# Identifying a candidate with the required degree of spin polarisation near the Fermi level among crystals that contain zinc

Which of 9 crystals that contain zinc has a degree of spin polarisation near the Fermi level of 40 %, within 2 %? To answer this, candidates are calculated one after another using r2SCAN in VASP.

The mean nearest-neighbour distance of each candidate is known from earlier calculations and is listed below.

| candidate | structure | mean nearest-neighbour distance (Å) |
|---|---|---|
| Mn2Zn4FePt | Pmmm | 2.6570 |
| Zn2Ni5Cu | I4/mmm | 2.4965 |
| V3Zn | Cu3Au type | 2.6680 |
| NdZn2Si2 | I4/mmm | 2.5873 |
| Zn4CuO5 | I-4m2 | 1.9676 |
| Rb2ZnCuCl6 | P-3m1 | 2.6501 |
| ZnFe5 | Cmmm | 2.4748 |
| ZnCuSn2O6 | R3 | 2.0240 |
| Zn2CdCuO4 | P3m1 | 1.9875 |

Earlier results for crystals that contain zinc show that those with a larger mean nearest-neighbour distance mostly have a lower degree of spin polarisation near the Fermi level, and this guides the choice of candidates.

First to be calculated is V3Zn, with a degree of spin polarisation near the Fermi level of 10 %. With the value below the target, a candidate with a smaller mean nearest-neighbour distance is needed, and ZnFe5 (2.4748 Å) gives 39 %. That matches the target of 40 % to within tolerance, so this crystal is the one sought, found after two runs.